Screening films that contain indium by electron affinity

Target: an electron affinity of 4.17 eV, within 0.02 eV. The candidates are 11 films that contain indium. We run LDA calculations in CP2K, one crystal after another. The crystal structures were relaxed beforehand with r2SCAN.

For each candidate, the band gap is known from earlier calculations. The table lists these values.

```
candidate         crystal structure    film  band gap (eV)
In3As2P(100)                   Imm2   8.5 Å           0.90
In5As4P(100)                  I-4m2   4.3 Å           1.43
Al2InP3(100)                   Imm2   4.0 Å           2.16
In3SbAs2(100)                 I-4m2   8.8 Å           0.58
In3P2N(11-20)                  P3m1   3.9 Å           1.55
InSb(10-10)                wurtzite  11.9 Å           0.49
InBP2(11-20)                   P3m1   3.6 Å           0.84
AlGaInAs3(10-10)             P6_3mc   3.5 Å           1.52
MgInBr3(001)                   Pnma  22.7 Å           2.00
InAgSe2(11-20)                 P3m1   4.3 Å           1.68
GaInSb2(11-20)                  R3m   4.5 Å           1.00
```

We pick candidates using earlier results for films that contain indium. In that group, a larger band gap mostly means a smaller electron affinity.

We start with InBP2(11-20). The result is 4.61 eV.

This is too high. So we pick a crystal with a larger band gap: MgInBr3(001), at 2.00 eV. It gives 4.07 eV.

Drawing a straight line through the last two results gives a band gap of about 1.79 eV. We pick InAgSe2(11-20), whose band gap of 1.68 eV is closest. It gives 4.18 eV.

This crystal matches the target within the tolerance. The search is done.